I went looking among 13 crystals with the rock-salt structure for one with a minimum direct gap of 7.7 eV (tolerance 0.1 eV), running PySCF with HSE06 on one candidate after another. The structures themselves come from an earlier relaxation with r2SCAN.

I already had the mean atomic mass for all of them:

| candidate | mean atomic mass (u) |
|---|---|
| BaS | 84.70 |
| CaTe | 83.84 |
| KCl | 37.27 |
| RbI | 106.18 |
| KBr | 59.50 |
| CaS | 36.07 |
| LiI | 66.92 |
| GeSe | 75.80 |
| LiCl | 21.20 |
| RbCl | 60.46 |
| CaO | 28.04 |
| CaSe | 59.52 |
| RbBr | 82.69 |

For crystals with the rock-salt structure, previous results suggest that a higher mean atomic mass tends to mean a smaller minimum direct gap, and I picked candidates accordingly. The first candidate was RbBr. Its minimum direct gap is 5.4 eV. Too low. Next I took KBr, whose mean atomic mass is lower (59.50 u), and got 5.5 eV. As the last result was too low, the search moved to a lower mean atomic mass and took CaO (28.04 u), giving 5.7 eV. That was too low. I tried LiCl next, with a mean atomic mass of 21.20 u, which is lower, and found 7.7 eV. LiCl comes out at 7.7 eV, so the search ended there, after four runs in all.